The question here is which share of Ga replaced by Al brings the lattice parameter c of Sc3Ga2N5 (I4/mmm) to 21.73 Å within 0.02 Å. It is answered with r2SCAN calculations in the unnamed code. At settings other than 0, 25, 50, 75 and 100 %, no runs could be done.

Starting at 25 % gives a value of 21.89 Å. This lies above the target. To find out which way to go, a second run is made at 50 %, and it gives 21.84 Å. The last step was in the right direction but too short. Continuing to 100 % gives 21.61 Å. The last two runs give a linear estimate of about 74 %. The nearest setting to this is 75 %, where the result is 21.72 Å. The difference from the target is within the tolerance, and the search was complete after four runs.

The following table gives every run from this section in the order of calculation.

| share replaced (%) | c (Å) |
|---|---|
| 25 | 21.89 |
| 50 | 21.84 |
| 100 | 21.61 |
| 75 | 21.72 |